We need the strain along [11-20] under uniaxial stress that brings the uniaxial stress of Ni3Sn2PCl (R3m) to −0.7 GPa, within 0.1 GPa. Runs are made with PET-OMat-S in UPET. Runs are possible at -2, -1, +1 and +2 % only.

First run, at +1 %: 0.7 GPa.

The value so far is too high. Since more stretching needs more tensile stress, the next setting is −2 %. It gives −1.5 GPa.

The last two points, joined by a straight line, hit the target near −0.9 %. Next run: −1 %. Result: −0.7 GPa.

That meets the target of −0.7 GPa within the tolerance. No further runs are needed.